**Finding the share of Sb replaced by P that sets the volume per atom of GaSb (zinc blende)**

The target is a volume per atom of 23.23 Å³ for GaSb (zinc blende), with a tolerance of 0.40 Å³. The share of Sb replaced by P is varied, and each setting is calculated with PET-MAD-S 1.6 in UPET. Only the values 0, 25, 50, 75 and 100 % can be sampled in the calculations.

We start at 25 %. The result is 26.54 Å³. Too high so far. To find the direction, a second run is made at 50 %, giving 24.33 Å³. The step went the right way. Going further, to 100 %, gives 20.22 Å³. A straight line through the last two runs reaches the target at about 63 %. The nearest available setting is 75 %, which gives 22.23 Å³. No setting meets the target. The settings 50 % and 75 % are neighbours, and the target of 23.23 Å³ lies between their results. Neither result is within the tolerance. The closest is 75 %, with 22.23 Å³. A straight line between the two results reaches the target at about 63 %.